This section follows a search through 9 crystals of space group Amm2 for a density of states near the Fermi level of 0.549 states/eV per atom, with a tolerance of 0.020 states/eV per atom, where each candidate was calculated in turn with optB86b-vdW in VASP. The geometries were taken from an earlier relaxation with PBEsol.

The mean atomic mass, already known for each candidate, is listed in the following table.

```
candidate  mean atomic mass (u)
Ga3Au                    101.53
FeCoB2                    34.10
W2Si3Ge                   87.43
WMo                      139.90
Mn3W3B4                   75.96
Ta2NbP3                   91.29
ZrTiCu2                   66.55
Al3Cd5                    80.37
W3Mo2N5                   81.35
```

For crystals of space group Amm2, previous results indicate that the density of states near the Fermi level is mostly lower when the mean atomic mass is higher, and the search made use of this. W3Mo2N5 is taken first, and its density of states near the Fermi level comes to 0.517 states/eV per atom. The value is too low, which points to a crystal with a lower mean atomic mass, and Al3Cd5, whose mean atomic mass is 80.37 u, yields 0.367 states/eV per atom. The result for Al3Cd5 moved away from the target, against the rule of thumb, so the mean atomic mass is evidently not all that counts. The search goes on. Since the result lies below the target, the next candidate has a lower mean atomic mass. It is ZrTiCu2, at 66.55 u, and it gives 1.181 states/eV per atom. From a straight line through the last two results, the target should lie at a mean atomic mass of about 77.28 u. Among the remaining crystals, Mn3W3B4, at 75.96 u, is closest and gives 0.560 states/eV per atom. That matches 0.549 states/eV per atom within the tolerance, so this crystal is the one being looked for.